# Which strain along [0001] under uniaxial stress gives HfGaNi (P-62m) the wanted volume per atom

The question is at which strain along [0001] under uniaxial stress the volume per atom of HfGaNi (P-62m) reaches 15.162 Å³, within 0.004 Å³. I answered it with r2SCAN calculations in VASP. Calculations can only be done at 0, +1, +2 and +3 %.

A first calculation at 0 % returns 15.085 Å³. So far the value is too low. The next setting follows from the fact that stretching a crystal usually gives it more volume, which points to +2 %. Its result is 15.161 Å³. The value is acceptably close to 15.162 Å³, so no further runs are needed.